Finding the thickness of a film with (0001) faces that gives Cu (hcp) a chosen mean nearest-neighbour distance

Our question: at what thickness of a film with (0001) faces does the mean nearest-neighbour distance of Cu (hcp) reach 2.5016 Å, within 0.0002 Å? We answer it with PBEsol calculations in the unnamed code. Our choice is limited to 4.1, 6.2, 8.2 and 10.3 Å. Any other setting is outside what we can compute.

Run one, at 8.2 Å, gives 2.5030 Å. We are too high, and one point says nothing about the slope. Next we run at 10.3 Å, and get 2.5122 Å.

That moved us away from the target. We turn around and try 6.2 Å. The result is 2.5016 Å. This is within the tolerance, and the search ends. In total we made three runs.